Among 11 crystals that contain silicon, we want the one whose band gap lies within 0.10 eV of 3.03 eV. We calculate the band gap for one candidate at a time with PBEsol+D3(BJ), using VASP. The mean nearest-neighbour distances of the candidates, known from earlier calculations, are as follows:

```
candidate     structure  mean nearest-neighbour distance (Å)
SiGe2C3            P3m1                                1.922
SiC              P6_3mc                                1.875
Si3N4            P6_3/m                                1.729
SiGeO4          P-42_1m                                1.794
MgSiN2            P-6m2                                1.849
SiSnPb8              Cm                                2.824
SiGe2Pb3           P3m1                                2.695
SiGeO4             Cmmm                                1.804
SiGe2Sn3           P3m1                                2.605
LiAlSi     half-Heusler                                2.525
SiGeO4           I4_1md                                1.788
```

In earlier results for crystals that contain silicon, candidates with a larger mean nearest-neighbour distance mostly showed a smaller band gap. That trend guides the selection here.

1. We start with SiGe2Sn3. It gives 0.00 eV.
2. The result falls short, so we pick SiGeO4 (I4_1md), with a smaller mean nearest-neighbour distance of 1.788 Å. Its result is 2.97 eV.

This crystal falls within the tolerance of the target, so the search ends with it.